## Screening crystals that contain zinc by band gap

This search goes through 12 crystals that contain zinc for a band gap of 1.98 eV, within 0.08 eV. LDA calculations in CP2K 2026.2 treat one candidate at a time. The crystal structures were relaxed beforehand with HSE06.

Known mean atomic mass of the candidates:

| candidate | structure | mean atomic mass (u) |
|---|---|---|
| MgZnC2N4 | P2/m | 21.22 |
| Mg2ZnCdO4 | P3m1 | 36.30 |
| ZnSe | zinc blende | 72.18 |
| ZnCN2 | R-3m | 26.35 |
| ZnAlNO | Pca2_1 | 30.59 |
| Zn2Cd3Te3S2 | R3m | 91.49 |
| ZnAg2GeSe2S2 | Fmm2 | 71.98 |
| Zn2HgS3 | P1 | 71.25 |
| Y2ZnNiO6 | R-3 | 39.79 |
| ZnS | zinc blende | 48.72 |
| Zn2GaNO2 | Cmc2_1 | 41.08 |
| Zn2HgTe3 | P1 | 119.02 |

Earlier results for crystals that contain zinc suggest that a higher mean atomic mass usually comes with a smaller band gap. The search uses this. The search starts with ZnSe, which gives 0.97 eV. Since the value is too low, Mg2ZnCdO4 is tried next for its lower mean atomic mass of 36.30 u. It gives 0.70 eV. The result for Mg2ZnCdO4 moved away from the target, against the rule of thumb. So the mean atomic mass is not all that counts. The search continues. Since the value is too low, MgZnC2N4 is tried next for its lower mean atomic mass of 21.22 u. It gives 1.95 eV. This is the crystal that was looked for, so the search ends.